We want the share of Cu replaced by V at which Cu (fcc) has a distance to the site's neighbours of 2.564 Å. A deviation of up to 0.002 Å is acceptable. The calculations use r2SCAN in VASP 6.6.1. The allowed settings are 0, 3.7, 6.25 and 12.5 %, and no others.

Step 1: run at 12.5 %. The value is 2.574 Å. The first setting lies at the end of the range. Its value is too high. So the search continues on the one side that is left, with 6.25 %. This gives 2.572 Å. The last step went the right way, but not far enough. We continue to 3.7 %. This gives 2.563 Å. The result agrees with the target 2.564 Å within the tolerance. We stop after three runs. The exact target of 2.564 Å would correspond, by interpolation, to about 3.98 %.

The table that follows repeats each run described above. The runs are given in the order in which they were made.

| share replaced (%) | mean distance to neighbours (Å) |
|---|---|
| 12.5 | 2.574 |
| 6.25 | 2.572 |
| 3.7 | 2.563 |